The runs below search 8 crystals that contain molybdenum for one with a maximum zone-centre phonon frequency without LO shift of 424.02 cm⁻¹, within 3.00 cm⁻¹. Candidates are taken in turn, and each is calculated with SevenNet-l3i5+D3(BJ) in SevenNet. The following table lists the candidates together with their mean atomic masses, which were available beforehand.

| candidate | structure | mean atomic mass (u) |
|---|---|---|
| W2Mo2SeS7 | P3m1 | 71.9 |
| MoS2 | P6_3/mmc | 53.4 |
| Mo4TeSe6S | Pm | 84.8 |
| Mo4Te3SeS4 | Cm | 81.2 |
| WMoSe2S2 | Pm | 83.6 |
| W3MoSe2S6 | Cm | 83.1 |
| Nb2Mo2O11 | R-3m | 36.9 |
| WMoSe2S2 | P3m1 | 83.6 |

Since earlier results for crystals that contain molybdenum show that those with a higher mean atomic mass mostly have a lower maximum zone-centre phonon frequency without LO shift, the mean atomic mass served as a guide in choosing the next candidate.

A first calculation, for WMoSe2S2 (Pm), returns 411.44 cm⁻¹.

Being below the target, this calls for a lower mean atomic mass. The next candidate is therefore W3MoSe2S6, whose mean atomic mass of 83.1 u leads to 424.91 cm⁻¹.

With this the search ended, since this crystal meets the target of 424.02 cm⁻¹, after two runs in total.